Searching crystals that contain caesium for a target effective electron mass

This search goes through 15 crystals that contain caesium one at a time, calculating the effective electron mass with r2SCAN in VASP, until one reaches 0.41 mₑ within 0.02 mₑ.

The table gives the band gap of each candidate, taken from earlier calculations.

```
candidate	structure	band gap (eV)
Cs2SnPbBrCl5	I4mm	1.57
Cs2SiCl3F3	Fmm2	5.31
CsLaSb2O7	P4/mmm	0.77
CsRbAl2Cl6	F-43m	2.37
Cs2AgSbBr6	Fm-3m	1.11
Cs2TeCl6	Fm-3m	2.90
Cs2LiSbI6	Fm-3m	2.00
CsZnSb	P-6m2	0.78
CsGeCl3	cubic perovskite	0.99
Cs2AgAuO2	Amm2	1.67
Cs2SnPbBr4Cl2	I4/mmm	1.33
Cs3RbAu4	Im-3m	0.84
Cs2SnPbBr6	Fm-3m	1.31
CsRbGe2Br6	Pm	3.55
CsMgBr3	R-3m	4.50
```

For crystals that contain caesium, earlier results show that a larger band gap mostly goes with a larger effective electron mass. The choice of candidate follows this. The first candidate is Cs2LiSbI6, with an effective electron mass of 0.37 mₑ. That is too low, so next is a crystal with a larger band gap: CsRbAl2Cl6, at 2.37 eV. It gives 0.41 mₑ. This is the crystal sought, so the search ends here.